Band gap of Zn3HgSe2S2 (Cm) as a function of strain along [100] under uniaxial stress

Which strain along [100] under uniaxial stress brings the band gap of Zn3HgSe2S2 (Cm) to 0.938 eV? We accept results within 0.006 eV. Each run is done with GPAW at the r2SCAN level. Runs are only possible at -1.5, -0.75, 0, +0.75 and +1.5 %.

At -1.5 %, the first calculation gives 1.023 eV. The opening run used one end of the settings. Its value is above what we want. Only the settings on one side can help now. With 0 %, the result is 0.968 eV.

The last two runs suggest, by a straight line, a setting of about +0.82 %. The closest we can use is +0.75 %. It gives 0.938 eV. That is close enough to 0.938 eV. We stop after three runs.

All runs from this page are collected here. They appear in the order they were made.

| strain (%) | band gap (eV) |
|---|---|
| -1.5 | 1.023 |
| 0 | 0.968 |
| 0.75 | 0.938 |